At which strain along [001] under uniaxial stress does the band gap of AgBiO2 (C2/m) come to 0.812 eV, within 0.005 eV? Runs with LDA in SIESTA were made to find out. Runs were possible only at the following settings: -1.2, 0, +1.2 and +2.4 %.

The run at 0 % came first and gave 0.773 eV. The result fell short of the target, but a single run gave no direction. A second run at -1.2 % gave 0.742 eV. A linear estimate from the last two runs put the target at about +1.5 %. The run was made at +1.2 %, the nearest available, and gave 0.809 eV. The result fell within the tolerance, and no further runs were needed.